## Searching among crystals of space group R3m for a chosen effective hole mass

Among 12 crystals of space group R3m, the task is to identify a crystal whose effective hole mass equals 0.410 mₑ within 0.020 mₑ. Each candidate in turn is calculated with PBE in VASP 6.6.1. Earlier calculations give the minimum direct gap for each candidate, as shown in the following table.

| candidate | minimum direct gap (eV) |
|---|---|
| ZnAlInS4 | 1.377 |
| Zn4HgS5 | 0.844 |
| AlIn6P7 | 0.667 |
| Zn4CdSeS4 | 0.692 |
| Zn5Pb2SeS6 | 1.095 |
| YSc3GaN5 | 1.252 |
| SiSn | 0.351 |
| YSc3InN5 | 1.350 |
| B2PN | 1.351 |
| GaAl3As4 | 1.051 |
| AlInB2N4 | 0.779 |
| AlIn3AsP3 | 0.761 |

For crystals of space group R3m, it is known from earlier results that the minimum direct gap and the effective hole mass mostly rise together: those with a larger minimum direct gap tend to have a larger effective hole mass. This served as a guide in choosing.

As a starting point, ZnAlInS4 is calculated, giving an effective hole mass of 0.991 mₑ. As this is above the target, the next candidate is AlIn6P7, whose minimum direct gap of 0.667 eV is smaller. Its calculation yields 0.148 mₑ. By a linear estimate from the last two runs, the target lies at a minimum direct gap of about 0.888 eV. The calculation for the nearest remaining candidate, Zn4HgS5 with 0.844 eV, gives 0.467 mₑ. A linear estimate from the two most recent results places the target near a minimum direct gap of 0.812 eV. Among the crystals left, AlInB2N4, with 0.779 eV, is closest and yields 0.762 mₑ. The result for AlInB2N4 moved away from the target, contrary to the rule of thumb, which shows that the minimum direct gap is not the only factor. The search nevertheless continues. Since the result lies above the target, the next candidate should have a smaller minimum direct gap. This is Zn4CdSeS4, with 0.692 eV, and its calculation gives 0.412 mₑ. This value meets the target within the tolerance, so this crystal is the one being looked for.